Which of 9 crystals that contain thallium has a minimum direct gap of 4.316 eV, within 0.100 eV? To answer this, the minimum direct gap is calculated candidate by candidate at the HSE06 level using VASP 6.6.1. The crystal structures had previously been relaxed with PBEsol. The mean atomic mass, already known for every candidate, is listed below.

| candidate | mean atomic mass (u) |
|---|---|
| KTlPb2I6 (P4/mmm) | 141.9 |
| NbTlF8 (Amm2) | 44.9 |
| KAl2TlH8 (Cmmm) | 25.5 |
| LiTlI2 (P4/mmm) | 116.3 |
| K2ScTlBr6 (Fm-3m) | 80.7 |
| Tl2ICl (Amm2) | 142.8 |
| Ga2Tl2Te3Se (Fmm2) | 126.2 |
| TlPbI3 (Cmcm) | 158.5 |
| Tl3AsSe3 (R3m) | 132.1 |

In the case of crystals that contain thallium, earlier work shows that a higher mean atomic mass is largely associated with a smaller minimum direct gap, and the search is steered accordingly. KTlPb2I6 is calculated first and gives 1.951 eV. As this falls short of the target, a crystal with a lower mean atomic mass is chosen next: NbTlF8, with 44.9 u, which gives 4.306 eV. The result agrees with 4.316 eV within the tolerance, so this crystal is the one sought.